Calculations with PBE in VASP were run to find the thickness of a film with (001) faces that brings the work function of AlAg (I4_1/amd) to 4.506 eV, within 0.006 eV. Calculations can only be run at 6.3, 8.4, 10.5 and 12.5 Å.

At 6.3 Å, the first run gives 4.355 eV.

Because the opening run already used the outermost setting and came out too low, the search could move in one direction only. The next run used 8.4 Å, with the result 4.452 eV.

Since the last step did not go far enough, 10.5 Å is tried next, giving 4.489 eV.

At 12.5 Å, beyond the last setting in the same direction, the result is 4.504 eV.

That is close enough to 4.506 eV, so the search stops after four runs.